Volume per atom of ScInCu2O4 (P2/m) as a function of biaxial strain in the (001) plane

The biaxial strain in the (001) plane giving ScInCu2O4 (P2/m) a volume per atom of 13.541 Å³ (within 0.020 Å³) is sought. Each run uses PBE in VASP. Runs are available only at -1, -0.5, 0, +0.5 and +1 %.

Start at 0 %. Result: 13.733 Å³. -0.5 % was chosen next because stretching a crystal usually gives it more volume and the value so far is too high. It gives 13.637 Å³. From a linear fit to the last two runs, target near -1.00 %. Closest setting -1 % gives 13.542 Å³. The result is close enough to 13.541 Å³. Search ends.